Selecting among crystals of four elements by their minimum direct gaps

This search targets a minimum direct gap of 1.683 eV (within 0.100 eV) among 10 crystals of four elements. I calculate candidates one by one with r2SCAN in VASP 6.6.1. For each candidate, earlier calculations provide the formation energy, which I list below.

| candidate | formation energy (eV/atom) |
|---|---|
| Al2BAsP2 (I-4m2) | −0.351 |
| AgPbAsS3 (P2_1/c) | −0.357 |
| Zn3Al2SnO8 (Cm) | −2.289 |
| TiGe2SnO6 (Fm-3m) | −1.623 |
| Sr2ZrSnO6 (Fm-3m) | −3.065 |
| HfSnSO2 (P4/mmm) | −2.109 |
| LaLuSc2O6 (Pm) | −3.723 |
| Al3Ga2In3N8 (Pm) | −0.774 |
| BeCdSi2P4 (I-4) | −0.320 |
| GeBi2Te2Se2 (Imm2) | −0.150 |

I guide the selection by a trend seen in earlier results for crystals of four elements: a higher formation energy mostly comes with a smaller minimum direct gap.

The first candidate is GeBi2Te2Se2, for which I obtain 0.250 eV. The value lies below the target, so I select TiGe2SnO6, with a lower formation energy of −1.623 eV/atom. I find 2.209 eV. The value lies above the target, so I select AgPbAsS3, with a higher formation energy of −0.357 eV/atom. I find 1.588 eV. This crystal matches the target of 1.683 eV within the tolerance, so it is the one I was looking for. The search took three runs.